Search among crystals that contain aluminium for a target formation energy

Calculations with PET-OMat-S in UPET are run on 13 crystals that contain aluminium, one after the other, until one has a formation energy of -1.070 eV/atom within 0.040 eV/atom.

The mean nearest-neighbour distance of each candidate is known from earlier calculations:

```json
[
  {"candidate": "TiNbAl2Ru4", "structure": "R-3m", "mean nearest-neighbour distance (Å)": 2.6378},
  {"candidate": "Y2AlGaN4", "structure": "I-4", "mean nearest-neighbour distance (Å)": 2.0268},
  {"candidate": "AlGa2InAsP3", "structure": "Ima2", "mean nearest-neighbour distance (Å)": 2.4293},
  {"candidate": "Sc2AlInN4", "structure": "C2/m", "mean nearest-neighbour distance (Å)": 2.1731},
  {"candidate": "AlGa4As2P3", "structure": "R3m", "mean nearest-neighbour distance (Å)": 2.4038},
  {"candidate": "Y2AlGaN4", "structure": "Cm", "mean nearest-neighbour distance (Å)": 2.0059},
  {"candidate": "Al2GaInTe3Se", "structure": "Immm", "mean nearest-neighbour distance (Å)": 2.8560},
  {"candidate": "V2Al5", "structure": "P4/mbm", "mean nearest-neighbour distance (Å)": 2.6842},
  {"candidate": "Al12CuRu", "structure": "Amm2", "mean nearest-neighbour distance (Å)": 2.5772},
  {"candidate": "TaAlCoRu", "structure": "P4mm", "mean nearest-neighbour distance (Å)": 2.6145},
  {"candidate": "YAlN2", "structure": "P4/mmm", "mean nearest-neighbour distance (Å)": 2.2912},
  {"candidate": "ZnAlAsS", "structure": "R3m", "mean nearest-neighbour distance (Å)": 2.3803},
  {"candidate": "Hf3Ti3Al6C10", "structure": "P-3m1", "mean nearest-neighbour distance (Å)": 2.0970}
]
```

The choice is guided by earlier results for crystals that contain aluminium. In these, the formation energy is mostly higher where the mean nearest-neighbour distance is larger.

1. The first candidate is Al2GaInTe3Se. Its formation energy comes out at -0.252 eV/atom.
2. The result exceeds the target. We move to YAlN2, with a smaller mean nearest-neighbour distance of 2.2912 Å, and get -1.078 eV/atom.

This crystal matches the target. No further candidates are needed.